### Data on crystals of space group P-3m1 that contain sulfur: selection by minimum direct gap

Sought: a crystal among 11 crystals of space group P-3m1 that contain sulfur whose minimum direct gap is 2.689 eV, within 0.060 eV. The minimum direct gap is obtained with HSE06@PBE in GPAW 26.7.0, for one candidate at a time. The geometries were taken from an earlier relaxation with r2SCAN+D3(BJ). The mean atomic mass of each candidate is already known and is listed below.

```
candidate  mean atomic mass (u)
MoSeS                        69
Ga2SeS                       63
ZrSnS4                       56
Sn3Se4S2                     82
In2SeS                       85
Hf2Se3S                     104
ZrSn2S6                      58
Mo2SeS3                      61
HfSn2S6                      68
Al2SeS                       41
W2SeS3                       90
```

Among crystals of space group P-3m1 that contain sulfur, a higher mean atomic mass has mostly been found together with a smaller minimum direct gap in earlier results, and the selection was guided accordingly.

First, In2SeS is calculated, giving a minimum direct gap of 1.315 eV.

A crystal with a lower mean atomic mass is required, as the last value is too low. ZrSnS4, whose mean atomic mass is 56 u, yields 2.597 eV.

With the result too low, Al2SeS is taken next, as its mean atomic mass of 41 u is lower. It gives 3.139 eV.

Outcome of the search: no match found. The interval from 41 u to 56 u in mean atomic mass was pointed to by the data and by the selection rule, and no untried candidate is located there. The closest value, 2.597 eV, belongs to ZrSnS4.